Matching a wanted transverse speed of sound within crystals that contain zirconium

Among 12 crystals that contain zirconium, one with a transverse speed of sound of 2.284 km/s, within 0.030 km/s, is sought. Calculations use EAM in LAMMPS, for one candidate at a time. The mean nearest-neighbour distance of each candidate is known from earlier calculations. The values are listed below.

```
candidate,structure,mean nearest-neighbour distance (Å)
ZrAlAg,Imma,2.8225
MgZr3,Cu3Au type,3.1696
Zr2TiAl,P4/mmm,3.0438
ZrTaMo,Cmmm,2.8181
ZrTa,Cmmm,2.9697
ZrAg5,F-43m,2.8395
MgZr2Ti,P4/mmm,3.0338
ZrW,Cmmm,2.8836
ZrCo2,cubic Laves,2.5917
Zr2Co3Ni,R-3m,2.5807
ZrTiW12,Cmmm,2.7309
ZrTa,R-3m,3.0727
```

Earlier work on crystals that contain zirconium shows a trend. A larger mean nearest-neighbour distance mostly comes with a lower transverse speed of sound. The next candidate is chosen with this in mind. The search begins with ZrTiW12, which gives a transverse speed of sound of 2.720 km/s. This lies above the target. We therefore try ZrTa (Cmmm), whose mean nearest-neighbour distance is larger, at 2.9697 Å. Its result is 2.164 km/s. A linear estimate from the last two results points to a mean nearest-neighbour distance near 2.9182 Å. The closest remaining candidate is ZrW (2.8836 Å). Its result is 2.092 km/s. The result for ZrW moved away from the target. This goes against the rule of thumb. So the mean nearest-neighbour distance is not all that counts. The search goes on. Since the result is too low, ZrTaMo comes next. Its mean nearest-neighbour distance of 2.8181 Å is smaller. The calculation gives 2.431 km/s. A straight line through the last two results puts the target at a mean nearest-neighbour distance of about 2.8465 Å. Of the crystals left, ZrAg5 comes nearest, with 2.8395 Å. It gives 1.960 km/s. Since the result is too low, ZrAlAg comes next. Its mean nearest-neighbour distance of 2.8225 Å is smaller. The calculation gives 2.278 km/s. This is the crystal that was looked for. The search took six runs.